Search across 10 cadmium-doped crystals that contain silicon. Target substitution energy: 2.603 eV ± 0.100 eV. Each candidate is run with PBEsol in the unnamed code.

Distance to the site's neighbours of the candidates, from earlier calculations:

<table>
<tr><th>candidate</th><th>crystal structure</th><th>defect</th><th>mean distance to neighbours (Å)</th></tr>
<tr><td>Si3N4</td><td>P6_3/m</td><td>Cd-doped, cell of 42 atoms</td><td>2.065</td></tr>
<tr><td>ScInSi2O7</td><td>C2</td><td>Cd-doped, cell of 44 atoms</td><td>2.302</td></tr>
<tr><td>Al7Si</td><td>P4/mmm</td><td>Cd-doped, cell of 64 atoms</td><td>2.880</td></tr>
<tr><td>SrAuSi3</td><td>I4mm</td><td>Cd-doped, +0.75% biaxial strain in the (001) plane, cell of 45 atoms</td><td>2.627</td></tr>
<tr><td>In2Si2O7</td><td>Fd-3m</td><td>Cd-doped, cell of 44 atoms</td><td>2.112</td></tr>
<tr><td>ZnGa2SiAs4</td><td>I-42m</td><td>Cd-doped, cell of 40 atoms</td><td>2.568</td></tr>
<tr><td>PtSi</td><td>Pnma</td><td>Cd-doped, cell of 32 atoms</td><td>2.738</td></tr>
<tr><td>PdPtSi2</td><td>P2_1/m</td><td>Cd-doped, −3% biaxial strain in the (010) plane, cell of 32 atoms</td><td>2.697</td></tr>
<tr><td>AlCo2Si2</td><td>P-3m1</td><td>Cd-doped, cell of 45 atoms</td><td>2.462</td></tr>
<tr><td>WSi2</td><td>I4/mmm</td><td>Cd-doped, cell of 27 atoms</td><td>2.685</td></tr>
</table>

Earlier results for cadmium-doped crystals that contain silicon show that a larger distance to the site's neighbours mostly comes with a lower substitution energy. This guides the choice of candidate.

Starting with Cd-doped Al7Si, the substitution energy comes out as 0.238 eV.

The result is below target, so Cd-doped ZnGa2SiAs4, with a smaller distance to the site's neighbours of 2.568 Å, is next. It gives 1.130 eV.

Result too low. Next candidate Cd-doped ScInSi2O7, distance to the site's neighbours 2.302 Å, smaller than before. Result 3.031 eV.

The result is above target, so Cd-doped AlCo2Si2, with a larger distance to the site's neighbours of 2.462 Å, is next. It gives 2.389 eV.

After four runs, the search stops here. The trend in the results and the search rule place the wanted distance to the site's neighbours between 2.302 Å and 2.462 Å, and no untried crystal has a value there. The nearest was Cd-doped AlCo2Si2's, at 2.389 eV.